**A search among crystals of space group I-4m2 for a prescribed maximum zone-centre phonon frequency without LO shift**

The target is a maximum zone-centre phonon frequency without LO shift of 184.42 cm⁻¹, within 20.00 cm⁻¹, among 13 crystals of space group I-4m2. The maximum zone-centre phonon frequency without LO shift is obtained for one candidate at a time from PET-OMAD-S calculations in UPET 0.3.1. For each candidate, the mean nearest-neighbour distance has been obtained in earlier calculations. These values are as follows.

```
candidate	mean nearest-neighbour distance (Å)
GaGeBiSe4	2.69
BaSrSi4	2.63
GaGeSbS4	2.55
VGaO4	1.87
Ga2GeTe4	2.74
YSc2GaN4	2.22
Ge4SnC	2.31
KNaPdH4	1.94
Ga5AsP4	2.37
AlIn2SbAs2	2.60
In2CuAsS2	2.43
AlGa4Sb5	2.65
GeBiSbS4	2.70
```

In earlier results for crystals of space group I-4m2, the mean nearest-neighbour distance and the maximum zone-centre phonon frequency without LO shift mostly move in opposite directions: a larger mean nearest-neighbour distance goes with a lower maximum zone-centre phonon frequency without LO shift. This is used to select candidates. A first calculation for VGaO4 yields 695.65 cm⁻¹. As the value exceeds the target, the next candidate is chosen with a larger mean nearest-neighbour distance. This is YSc2GaN4 (2.22 Å), which yields 594.57 cm⁻¹. With the value too high, In2CuAsS2 is chosen next for its larger mean nearest-neighbour distance of 2.43 Å. Its result is 298.20 cm⁻¹. A straight line through the last two results puts the target at a mean nearest-neighbour distance of about 2.51 Å. GaGeSbS4 comes nearest among those left, at 2.55 Å. It gives 243.26 cm⁻¹. A straight line through the last two results puts the target at a mean nearest-neighbour distance of about 2.68 Å. Of the remaining candidates, GaGeBiSe4 comes nearest (2.69 Å), and it gives 170.98 cm⁻¹. This identifies the crystal sought, after five runs.